This search goes through 14 crystals that contain magnesium one at a time, calculating the bulk modulus with PBEsol in VASP 6.6.1, until one reaches 70.4 GPa within 7.0 GPa. The table gives the formation energy of each candidate, taken from earlier calculations.

```
candidate       structure  formation energy (eV/atom)
Mg4Ag4BiSb3         P-43m                      -0.227
CaMg2N2             P-3m1                      -0.916
Mg2HfTiO6              R3                      -3.179
MgZnCd2Te4             Cm                      -0.478
MgSiO3                R3c                      -2.771
CaMgC2O6              R-3                      -2.257
MgZn2CdS4              Pm                      -0.901
Mg3Bi          Cu3Au type                      -0.135
KMgSb              P4/nmm                      -0.590
MgGeAs2             I-42d                      -0.231
MgAl4CdO8           F-43m                      -2.803
Cs2Mg2I3Br3         P-6m2                      -1.629
Mg2Ni        antifluorite                       0.090
MgCdTe2             P-4m2                      -0.597
```

Among earlier results for crystals that contain magnesium, those with a higher formation energy mostly have a lower bulk modulus, which guides the choice here. Starting with MgSiO3, we obtain 233.4 GPa. That is too high, so next is a crystal with a higher formation energy: Mg3Bi, at -0.135 eV/atom. It gives 43.3 GPa. From the last two runs, a linear estimate points to a formation energy of about -0.511 eV/atom. MgZnCd2Te4, with -0.478 eV/atom, is closest among the rest and yields 41.5 GPa. The result for MgZnCd2Te4 moved away from the target, against the rule of thumb, so the formation energy is not all that counts. The search continues. Since the value falls short, we chose MgZn2CdS4, with a lower formation energy of -0.901 eV/atom, and obtained 67.2 GPa. So this is the one, and the search is complete after four runs.